The question is at which uniaxial strain along x the pressure of MoSi2 (I4/mmm) reaches 3.7 GPa, within 0.9 GPa, and r2SCAN calculations in the unnamed code are used to find it. The calculations can only be done at -5.61, -2.87, -1.64 and +2.38 %, not at values in between.

At −5.61 %, the first result is 13.9 GPa. At this point the result is too high. We know that stretching a crystal lowers the pressure in it, so the search moves to −2.87 %, and that run gives 6.5 GPa. A linear estimate from the last two results points to roughly −1.8 %. Running at −1.64 %, the nearest setting to that, gives 3.6 GPa. So −1.64 % is the answer, giving 3.6 GPa, and the search needed three runs.